### Finding the biaxial strain in the (001) plane that gives Ta3NbO10 (Pm) a chosen in-plane stress

Which biaxial strain in the (001) plane gives Ta3NbO10 (Pm) an in-plane stress of -2.046 GPa, within 0.500 GPa? We find out by calculation with PET-MAD-S 1.6 in UPET 0.3.1. Only the settings -1.6, -0.8, +0.8 and +1.6 % are open to us.

First run: at +1.6 %, the result is 4.304 GPa. So far the value is too high. We know that more stretching needs more tensile stress. The search therefore moves to +0.8 %. The result is 1.995 GPa. A straight line through the last two runs reaches the target at about -0.60 %. The nearest available setting is -0.8 %. It gives -2.178 GPa. The target was -2.046 GPa. This result lies within the tolerance, so we stop after three runs.